The strain normal to the plane of W2Mo2Te7Se (P3m1) as a function of biaxial strain in the (0001) plane

The aim was to find the biaxial strain in the (0001) plane at which the strain normal to the plane of W2Mo2Te7Se (P3m1) came to 0.986 %, within 0.100 %. The runs used rev-vdW-DF2 in Quantum ESPRESSO. Only a fixed set of settings was available for the simulations: -2, -1, +1 and +2 %.

The first run, at -1 %, gave 0.527 %. With the current value too low, the search drew on a basic fact: a crystal that is stretched in a plane usually gets thinner across it. Following it, the next run was made at -2 % and gave 1.044 %.

The value was within the tolerance of the target, which ended the search after two runs. Interpolated from the runs, the setting for exactly 0.986 % came out at about -1.89 %.